The goal is to find, among 12 crystals that contain selenium, a crystal with a minimum direct gap of 0.78 eV. A deviation of 0.07 eV is accepted. The minimum direct gap of each candidate is computed separately with TPSS in VASP 6.6.1. The crystal structures were relaxed beforehand with PBEsol.

Each candidate's mean atomic mass is already known. The table below shows these values.

\begin{tabular}{lrr}
\hline
candidate & structure & mean atomic mass (u) \\
\hline
ZnPbSeS & P3m1 & 95.9 \\
BeCdSeS & R3m & 58.1 \\
MgCd5Se6 & P3m1 & 88.3 \\
Pb2SeS & P4/mmm & 131.4 \\
In2Se3 & Imm2 & 93.3 \\
BaSe & rock salt & 108.2 \\
Mg5Te4Se & R3m & 71.1 \\
ZnCdSeS & P3m1 & 72.2 \\
Hg3Pb2Te4Se & Imm2 & 160.6 \\
Zn2SeS & P-4m2 & 60.4 \\
PbSeO4 & C2/c & 58.4 \\
CaZnTeSe & R3m & 78.0 \\
\hline
\end{tabular}

Earlier results for crystals that contain selenium show that those with a higher mean atomic mass mostly have a smaller minimum direct gap. This trend guides the choice of candidates.

The calculation for BaSe comes first. It yields 2.16 eV. The target is lower than this result. A candidate with a higher mean atomic mass is therefore chosen. Hg3Pb2Te4Se, at 160.6 u, gives 0.75 eV. This crystal fulfils the target of 0.78 eV. The search is complete.